# Cs2SnCl6 (Fm-3m): setting the effective electron mass by pressure

This brief seeks the pressure that brings the effective electron mass of Cs2SnCl6 (Fm-3m) to 0.41 mₑ within 0.01 mₑ, using PBEsol in VASP. The available settings are limited to 0, 1.5, 3, 4.5 and 6 GPa.

Starting at 0 GPa gives 0.55 mₑ. The first run used a setting at one end of the available range, and its value was too high. Only settings on one side therefore remain, and the next is 1.5 GPa, which gives 0.45 mₑ. The direction is right, the step too small. A run further on, at 3 GPa, yields 0.41 mₑ. The result is close enough to the target, and no further runs are needed.